Maximum zone-centre vibration frequency of SiO2 (P3_121) as a function of share of Si replaced by Ti

Runs in VASP with PBEsol are used to find the share of Si replaced by Ti at which the maximum zone-centre vibration frequency of SiO2 (P3_121) comes to 977.4 cm⁻¹, to within 8.0 cm⁻¹. The available settings are 0, 33.3, 66.7 and 100 %, and no others.

First run at 66.7 %: the result is 1048.7 cm⁻¹. That is too high, and one run does not show which way to go. A second run at 100 % gives 975.0 cm⁻¹.

This lies close enough to the target of 977.4 cm⁻¹, and the search stops after two runs. Exactly 977.4 cm⁻¹ would lie at roughly 98.9 %, by interpolation between runs.